Finding the right biaxial strain in the (0001) plane for a chosen density in AlGa4As3P2 (R3m)

The goal is a density of 4.59 g/cm³ for AlGa4As3P2 (R3m), give or take 0.01 g/cm³. The question is what biaxial strain in the (0001) plane gets there. We use PET-OMat-S+D3(BJ) calculations in UPET to find out. Runs were possible at a fixed set of settings only. These were -2.25, -1.5, -0.75 and 0 %.

The search begins at 0 %, with a result of 4.52 g/cm³. The current value is too low. Here the physics helps, since stretching a crystal usually lowers its density. The next setting is therefore -1.5 %. It gives 4.62 g/cm³. A linear estimate puts the target at roughly -1.05 %. We try -0.75 %, the nearest setting, and get 4.57 g/cm³. So the search stops here. The results for -1.5 % and -0.75 %, which are neighbours, enclose 4.59 g/cm³. Still, neither is within the tolerance. The closer result belongs to -0.75 %: 4.57 g/cm³. A straight line between the two would meet the target at about -1.05 %.